This section searches 11 crystals that contain antimony for one with a maximum zone-centre phonon frequency without LO shift of 765.1 cm⁻¹. A deviation of 20.0 cm⁻¹ is allowed. Each candidate is calculated separately with PBE in Quantum ESPRESSO 7.5.

Earlier calculations give the volume per atom for every candidate. We collect them in the following table.

```
candidate     structure  volume per atom (Å³)
TaSbO5               Pm                  14.2
Nb3Sb             Pm-3n                  18.5
Ba4Sb2O          I4/mmm                  36.7
InBSbAs            Pmm2                  23.6
PbSbAsO6           P312                  14.3
YGaSb2             P3m1                  36.1
AlGaSbP             R3m                  25.1
InBSbP             Pmm2                  22.0
NbRuSb     half-Heusler                  19.8
TaFeSb     half-Heusler                  17.6
Sr2AlSbO6         Fm-3m                  12.2
```

The choice of candidate follows earlier results. For crystals that contain antimony, the maximum zone-centre phonon frequency without LO shift mostly falls as the volume per atom rises.

I started with YGaSb2. The calculation gives 186.2 cm⁻¹. This result is too low. So the next candidate should have a smaller volume per atom. I chose Nb3Sb, with a volume per atom of 18.5 Å³. It gives 233.6 cm⁻¹. The value lies below the target. A crystal with a smaller volume per atom is therefore next. This is Sr2AlSbO6, at 12.2 Å³. The result is 774.4 cm⁻¹. The target of 765.1 cm⁻¹ is met within the tolerance. The search over crystals took three runs.